We looked for the strain along [1-100] under uniaxial stress that brings the volume per atom of WS2 (P6_3/mmc) to 17.481 Å³, with a tolerance of 0.020 Å³, using PET-OMat-S+D3(BJ) in UPET 0.3.1. Only the settings -1.5, -0.75, 0, +0.75 and +1.5 % were possible for the runs.

We started at 0 % and got 17.634 Å³. Since stretching a crystal usually gives it more volume and our value was too high, it made sense to try -0.75 % next. That run gave 17.550 Å³.

Drawing a straight line through the last two results puts the target near -1.37 %, so we ran the closest available setting, -1.5 %, and got 17.467 Å³. That is within the tolerance, so the search stops here.